The formation energy of 10 crystals that contain germanium is calculated one candidate after another with HSE06 in VASP 6.6.1, until one is within 0.0900 eV/atom of -1.8017 eV/atom. From earlier calculations, the mean nearest-neighbour distance of each candidate is known. The values are given in the following table.

```
candidate       structure  mean nearest-neighbour distance (Å)
MgGeAsP        I2_12_12_1                                 2.41
SiGeO4              F-43m                                 1.62
SrGe2PbO6            R-3m                                 2.06
MgGe2SeS2          I4/mmm                                 2.68
Mg2TiGeO6            C2/m                                 1.94
TiNiGe       half-Heusler                                 2.43
ZnBeGeSnP4           Aem2                                 2.30
Mg2Ge2SbAs3            C2                                 2.50
GeO2             P4_12_12                                 1.74
TiGeO4              I-4m2                                 1.89
```

For crystals that contain germanium, earlier results indicate that the formation energy is mostly higher when the mean nearest-neighbour distance is larger. This rule guided the next choice.

1. The search begins with TiGeO4, which gives -2.4549 eV/atom.
2. Because the result is too low, SrGe2PbO6 is calculated next, as its mean nearest-neighbour distance of 2.06 Å is larger. It gives -1.8289 eV/atom.

The result matches the target of -1.8017 eV/atom, so this is the crystal sought. The search took two runs.